Sought is the crystal among 9 crystals of space group Cm that contain sulfur with a minimum direct gap of 0.38 eV, within 0.04 eV. The minimum direct gap is calculated one candidate at a time with LDA in Quantum ESPRESSO. The crystal structures were relaxed with r2SCAN+D3(BJ) before these calculations.

Each candidate is listed below together with its known mean atomic mass.

```
candidate,mean atomic mass (u)
In2SeS,85.2
Mo4Se3S5,65.1
Mo4Se7S,80.7
Zr2Se3S,75.2
WMoTe2S2,99.9
WMoSe2S2,83.6
Al2SeS,41.2
W5Se4S6,95.2
Sb2Te2S,106.2
```

For crystals of space group Cm that contain sulfur, earlier calculations indicate that the minimum direct gap is mostly smaller where the mean atomic mass is higher. Candidates are selected with this in mind.

The search starts with WMoTe2S2, for which 1.09 eV is obtained. The result is too high. Sb2Te2S, whose mean atomic mass is higher at 106.2 u, follows and gives 0.35 eV. The search among the crystals ends here, since this one fulfils the condition.